Screening films with (001) faces that contain oxygen by surface energy: a guide for beginners

Our question is which of 13 films with (001) faces that contain oxygen has a surface energy of 1.07 J/m², allowing a tolerance of 0.05 J/m². We calculate the surface energy with rigid-ion Morse in LAMMPS, one candidate after another. The mean nearest-neighbour distance of each candidate is already known from earlier calculations, and the table below lists it.

```json
[
  {"candidate": "ScAlO3(001)", "crystal structure": "Pnma", "film": "7.5 Å", "mean nearest-neighbour distance (Å)": 1.92},
  {"candidate": "MgZnO2(001)", "crystal structure": "I4_1/amd", "film": "4.3 Å", "mean nearest-neighbour distance (Å)": 2.08},
  {"candidate": "MgSnO3(001)", "crystal structure": "C2/m", "film": "18.1 Å", "mean nearest-neighbour distance (Å)": 1.98},
  {"candidate": "CoO(001)", "crystal structure": "rock salt", "film": "16.7 Å", "mean nearest-neighbour distance (Å)": 2.12},
  {"candidate": "ZrGeO4(001)", "crystal structure": "I4_1/a", "film": "10.7 Å", "mean nearest-neighbour distance (Å)": 1.82},
  {"candidate": "GeSnO4(001)", "crystal structure": "P2/c", "film": "7.6 Å", "mean nearest-neighbour distance (Å)": 1.86},
  {"candidate": "SrZrO3(001)", "crystal structure": "Pnma", "film": "11.7 Å", "mean nearest-neighbour distance (Å)": 2.16},
  {"candidate": "Mg2ZnO3(001)", "crystal structure": "Immm", "film": "13.6 Å", "mean nearest-neighbour distance (Å)": 2.07},
  {"candidate": "Li2O(001)", "crystal structure": "Pnma", "film": "8.7 Å", "mean nearest-neighbour distance (Å)": 1.95},
  {"candidate": "CaO(001)", "crystal structure": "rock salt", "film": "9.7 Å", "mean nearest-neighbour distance (Å)": 2.39},
  {"candidate": "BaO(001)", "crystal structure": "rock salt", "film": "13.7 Å", "mean nearest-neighbour distance (Å)": 2.75},
  {"candidate": "LiFeO2(001)", "crystal structure": "I4_1/amd", "film": "4.2 Å", "mean nearest-neighbour distance (Å)": 2.00},
  {"candidate": "ZrSiO4(001)", "crystal structure": "I4_1/a", "film": "8.0 Å", "mean nearest-neighbour distance (Å)": 1.72}
]
```

Earlier work on films with (001) faces that contain oxygen shows a trend that helps here, since a larger mean nearest-neighbour distance tends to come with a lower surface energy. Following this trend, we can pick the next candidate more sensibly.

We begin with ZrGeO4(001), whose surface energy comes out as 1.44 J/m². Since the result is too high, the next candidate should have a larger mean nearest-neighbour distance. MgSnO3(001), at 1.98 Å, gives 1.06 J/m². We have found a suitable crystal: MgSnO3(001), with 1.06 J/m², after two runs in total.